The objective is a volume per atom of 16.084 Å³ for CuAgPdSn (Pm), to within 0.030 Å³, by adjusting the biaxial strain in the (100) plane. Each run is an r2SCAN calculation in VASP. Calculations are available only at the following settings: -2.4, -1.2, 0, +1.2 and +2.4 %.

The search begins at +2.4 %, which gives 16.588 Å³. At this stage the result is too high. It is known that stretching a crystal usually gives it more volume. The search therefore moves to +1.2 %, where the value is 16.455 Å³. Drawing a straight line through the two most recent results gives an estimate of about −2.1 %. At −2.4 %, the nearest setting available, the value is 16.065 Å³. This is within tolerance. The setting −2.4 %, giving 16.065 Å³, is therefore accepted after three runs.